Calculations with PET-OMat-S in UPET are used to locate the pressure at which Ga3Co2Ir (P4/mmm) has a lattice parameter c of 8.648 Å, within 0.008 Å. Calculations are available only at 0, 3, 6 and 9 GPa.

Beginning at 0 GPa, the calculation returns 8.716 Å.

It is known that pressure usually shortens the lattice parameters. Given a result that is too high, the search continued with 6 GPa, which gave 8.629 Å.

Since the results at 0 GPa and 6 GPa bracket the target, 3 GPa is chosen next. The value there is 8.671 Å.

The search ends without a suitable setting. The target 8.648 Å lies between the results for the neighbouring settings 3 GPa and 6 GPa, but neither falls within the tolerance. The closest is 6 GPa, with 8.629 Å, and a straight line between the two results reaches the target at about 4.6 GPa.